## Matching a wanted mean nearest-neighbour distance within crystals that contain arsenic

Out of 8 crystals that contain arsenic, we want the one with a mean nearest-neighbour distance of 2.369 Å, within 0.009 Å. Candidates are calculated in turn with PET-OMAD-S, using UPET 0.3.1. Listed below is the known mean atomic mass for each of the candidates.

| candidate | structure | mean atomic mass (u) |
|---|---|---|
| Al2AsP | P3m1 | 40 |
| Zn3AsP | Cmme | 60 |
| Ga2In2SbAs3 | Pmm2 | 89 |
| Ga5BAs2N4 | P3m1 | 47 |
| Ga3AsP2 | Cmc2_1 | 58 |
| Li2Ga2HgAs | P3m1 | 71 |
| GaIn3SbAs3 | Pm | 95 |
| AlInAsP | P3m1 | 62 |

For crystals that contain arsenic, earlier results point to a pattern: when the mean atomic mass is higher, the mean nearest-neighbour distance is mostly larger as well. We choose candidates with that in mind.

1. The first candidate is AlInAsP, and its mean nearest-neighbour distance comes out as 2.473 Å.
2. Too high. We move to a lower mean atomic mass and take Ga3AsP2, with 58 u, which gives 2.368 Å.

That is close enough to 2.369 Å. This crystal is the answer, and the search took two runs.